Looking for the biaxial strain in the (0001) plane that gives BeGeS3 (R3m) a band gap of 0.617 eV (within 0.006 eV). Using PBE+D3(BJ) in VASP. Settings are limited to -2.4, -1.6, -0.8 and 0 %. Other values cannot be run.

Started at 0 %. Result: 0.697 eV. The value from the first run was too high. That run was already at an end of the available settings. So the search moves to the one side left. Next is -1.6 %, with 0.621 eV. This meets the target of 0.617 eV. Done after two runs.